For AlInO3 (C2/m), the strain along [001] under uniaxial stress is varied until the band gap equals 2.328 eV within 0.010 eV. Each run uses PBEsol in VASP 6.6.1. The available settings are restricted to 0, +1.5, +3 and +4.5 %.

At 0 %, the first calculation yields 2.467 eV.

Because the starting setting lies at the edge of the range and its result is too high, the remaining settings all lie on one side. Of these, +3 % is run next and yields 2.333 eV. This meets the target of 2.328 eV within the tolerance, and the search is complete after two runs.